## Matching a desired longitudinal speed of sound within a set of crystals that contain tantalum

The question here is which of 9 crystals that contain tantalum has a longitudinal speed of sound of 7.313 km/s, within 0.100 km/s. The longitudinal speed of sound is calculated with PET-OMat-S in UPET, one candidate at a time. For each candidate, the mean atomic mass is known in advance, as listed here.

| candidate | structure | mean atomic mass (u) |
|---|---|---|
| TaSi4C5 | Cm | 35 |
| TaV2SiC2 | P3m1 | 56 |
| TaIrRuGe | P4mm | 137 |
| TaC | rock salt | 96 |
| Ti2Ta2NiRu5 | P4mm | 102 |
| Ta3NbC4 | Cmmm | 85 |
| Ta2W4C3N3 | Cm | 98 |
| TiTa3Co8 | P3m1 | 89 |
| ScTaSn2 | Pmn2_1 | 116 |

In earlier results for crystals that contain tantalum, the mean atomic mass and the longitudinal speed of sound mostly move in opposite directions, those with a higher mean atomic mass having a lower longitudinal speed of sound. We follow this trend in choosing.

The search opens with Ta3NbC4, whose longitudinal speed of sound is 6.563 km/s. This is too low, so we turn to a crystal with a lower mean atomic mass: TaV2SiC2, with 56 u. It gives 7.014 km/s. Following a straight line through the previous two results leads to a mean atomic mass of about 37 u, so the next candidate is TaSi4C5, at 35 u. It gives 8.228 km/s. A search of this kind can end without a result, and this one did. The rule that steered the search, together with the values already obtained, places the wanted mean atomic mass between 35 u and 56 u. None of the remaining candidates lies in that interval, and the closest result, 7.014 km/s, belonged to TaV2SiC2.